This search covered 11 films that contain phosphorus and sought an electron affinity of 4.56 eV, within 0.05 eV. Each candidate was calculated individually with PBEsol using ABINIT. The band gap of each candidate, known from earlier calculations, is listed below.

| candidate | crystal structure | film | band gap (eV) |
|---|---|---|---|
| Al2Ga2InP5(100) | Imm2 | 3.9 Å | 1.716 |
| AlGa2P3(100) | Imm2 | 7.7 Å | 1.179 |
| AlGa2AsP2(010) | Cm | 5.9 Å | 0.276 |
| Al2AsP(11-20) | R3m | 7.9 Å | 1.159 |
| AlBP2(11-20) | R3m | 7.0 Å | 0.736 |
| Al2GaP3(11-20) | P3m1 | 9.7 Å | 0.878 |
| Li4PCl(11-20) | R-3m | 6.3 Å | 1.204 |
| AlGaAsP(11-20) | P3m1 | 9.8 Å | 1.319 |
| AlGa5P6(010) | Cm | 5.8 Å | 0.305 |
| GaInP2(11-20) | R3m | 6.0 Å | 0.443 |
| AlGa2InP4(010) | Cm | 9.8 Å | 1.511 |

Candidates were chosen according to earlier findings for films that contain phosphorus, in which a larger band gap mostly accompanied a smaller electron affinity. First, 4.86 eV was obtained for GaInP2(11-20). The value lay above the target, and the search moved to a larger band gap. The candidate Al2GaP3(11-20), with a band gap of 0.878 eV, gave 4.71 eV. A linear estimate based on the last two results gave a band gap of about 1.313 eV. The candidate AlGaAsP(11-20), with 1.319 eV, was closest and resulted in 4.02 eV. To raise the result, we selected AlGa2P3(100), whose band gap of 1.179 eV was smaller, and obtained 4.33 eV. The last two results, joined by a straight line, pointed to a band gap of about 1.075 eV. Among those left, Al2AsP(11-20) was closest at 1.159 eV, and it gave 4.41 eV. The search terminated after five runs without identifying the wanted crystal. Its band gap was constrained by the results and the guiding rule to lie between 0.878 eV and 1.159 eV, yet the untried candidates all lay outside this range. The result closest to it was 4.41 eV, obtained for Al2AsP(11-20).